### Effect of share of Si replaced by Ge on the density of CoSi (P2_13)

At which share of Si replaced by Ge does the density of CoSi (P2_13) equal 6.80 g/cm³, within 0.10 g/cm³? The question is answered by vdW-DF-cx calculations in SIESTA. Calculations can be carried out only at the following settings: 0, 25, 50, 75 and 100 %.

A first calculation at 25 % gives a value of 7.34 g/cm³.

With the value too high and the trend unknown, the next run is placed at 75 %, giving 8.45 g/cm³.

The straight line through the two most recent points crosses the target at about 1 %. A run at 0 %, the nearest available setting, gives 6.73 g/cm³.

As this is within the tolerance of the target value, no further runs were made. The search required three runs.